The mean nearest-neighbour distance of BiSbTe3 (P2/m) is to be brought to 3.0459 Å, with a tolerance of 0.0007 Å, by varying the pressure. All values are obtained from SCAN+rVV10 calculations in VASP. It is assumed that runs are possible at 0, 0.5, 1 and 1.5 GPa and at no other settings.

A starting value of 3.0513 Å is obtained at 0.5 GPa. It is known that pressure usually brings the atoms closer together. With the current value too high, the setting is therefore moved to 1.5 GPa, and 3.0418 Å is obtained. A straight line through the last two runs reaches the target at about 1.07 GPa. The nearest available setting is 1 GPa, which gives 3.0462 Å. The target of 3.0459 Å is thus met within the tolerance, and the search is complete after three runs.